Finding the share of Zr replaced by Sc that gives ZrN (rock salt) a set density

Find, with PBEsol in VASP 6.6.1, the share of Zr replaced by Sc that gives ZrN (rock salt) a density of 7.4 g/cm³ within 0.2 g/cm³. The available settings are 0, 33.3, 66.7 and 100 %, and no others.

The first run, at 66.7 %, gives 5.4 g/cm³. Too low, so a probe at 33.3 % follows and gives 6.4 g/cm³.

Not far enough yet. Further on, at 0 %, the result is 7.4 g/cm³. This is within the tolerance of the target, so the search ends.

The table below gathers these runs in sequence.

```
share replaced (%)  density (g/cm³)
66.7                            5.4
33.3                            6.4
0                               7.4
```